At which share of Mg replaced by Zn does MgSiN2 (Pna2_1) have a volume per atom of 10.56 Å³, within 0.02 Å³? Calculations with PBEsol in the unnamed plane-wave code provide the answer. It is worth keeping in mind that the runs are limited to a fixed set of settings, namely 0, 25, 50, 75 and 100 %.

The search begins at 50 %, where the value is 10.45 Å³. Too low, then. To learn which way to go, a second run is made at 100 %, and it gives 10.25 Å³. The linear estimate from the last two runs is about 22 %. The nearest available setting is 25 %, and there the value is 10.55 Å³. The value of 10.55 Å³ at 25 % lies within the tolerance, so the search is complete after three runs.